**The electron affinity of films that contain boron: a screening study**

The search covers 12 films that contain boron, with a target electron affinity of 4.48 eV and a tolerance of 0.07 eV. The electron affinity of one candidate at a time is calculated with HSE06 in VASP. Structural relaxation preceded these calculations and was carried out with PBE.

Values of band gap for all candidates are available from previous calculations:

```
candidate	crystal structure	film	band gap (eV)
AlBSbAs(11-20)	R3m	3.9 Å	1.960
B6As2PN3(10-10)	P31m	13.4 Å	0.973
BAs(110)	zinc blende	10.2 Å	1.190
AlB3N4(11-20)	P3m1	6.8 Å	3.412
Al2BAs3(11-20)	P3m1	7.7 Å	1.519
B2Te5(100)	I4/m	16.0 Å	1.172
B6P(0001)	R-3m	7.9 Å	2.240
Al5B5Sb2As8(11-20)	–	9 Å, Sb at the surface	1.027
AlBN2(010)	–	10 Å, Al at the surface	3.221
B2PN(11-20)	R3m	8.7 Å	1.154
AlBAs2(11-20)	R3m	7.4 Å	1.392
B2SbP(110)	–	8 Å, P at the surface	0.764
```

In earlier results for films that contain boron, the electron affinity is mostly smaller when the band gap is larger. This relation is used to select the next candidate.

The calculation for AlBSbAs(11-20), chosen first, gives an electron affinity of 3.75 eV.

This is below the target, so the next candidate has a smaller band gap: B2SbP(110), with a band gap of 0.764 eV. It gives 4.47 eV.

This lies inside the tolerance, which identifies this crystal as the one sought.